# Screening crystals that contain manganese by mean nearest-neighbour distance

Candidates: 12 crystals that contain manganese. Target mean nearest-neighbour distance: 2.20 Å, within 0.03 Å. Method: PBEsol in GPAW, one candidate at a time.

The table below gives the known mean atomic mass of each candidate.

```
candidate           mean atomic mass (u)
MnSb (NiAs type)                      88
VMnAs2Br2 (Pm)                        69
MnCo (Cmmm)                           57
MnAlIn2O6 (P-3m1)                     41
BaMnO3 (P6_3/mmc)                     48
Mn2Ga5 (P4/mbm)                       65
MnAlPb (P4/nmm)                       96
MnCoCu3Pd3 (P-4m2)                    78
Mn3TeO6 (R-3)                         39
Mn2SeS (C2/m)                         55
MnAlGe (P4/nmm)                       52
MnCuSb (I-4m2)                        80
```

Earlier results cover crystals that contain manganese. In these, the mean nearest-neighbour distance is mostly larger where the mean atomic mass is higher. The search uses this as a guide. Mn3TeO6 is calculated first. It gives 1.99 Å. This undershoots. The search turns to Mn2SeS, whose mean atomic mass is higher at 55 u. The result is 2.54 Å. A straight line through the last two results puts the target at a mean atomic mass of about 45 u. Of the remaining candidates, BaMnO3 comes nearest, at 48 u. It gives 2.09 Å. By a linear estimate, the target lies near a mean atomic mass of 50 u. The next candidate is MnAlGe (52 u), the closest left. It gives 2.51 Å. The search ends without a match. Based on the results so far and the rule that guided the search, the wanted crystal should have a mean atomic mass between 48 u and 52 u. No untried candidate falls in that range. The closest result was that of BaMnO3, at 2.09 Å.